I want the pressure at which Co2Sn3Pb (Fmm2) has a volume per atom of 18.43 Å³, to within 0.07 Å³. The runs are PET-OMat-S calculations in UPET. The settings available to me are 0, 2, 4, 6 and 8 GPa, and no others.

I start at 0 GPa, which gives 19.25 Å³. The last result is too high, and pressure lowers the volume per atom. I therefore chose 2 GPa as the next setting. Result: 18.84 Å³. A straight line through the last two runs reaches the target at about 4.0 GPa. The nearest available setting is 4 GPa, which gives 18.47 Å³. Close enough to 18.43 Å³. I stop the search after three runs.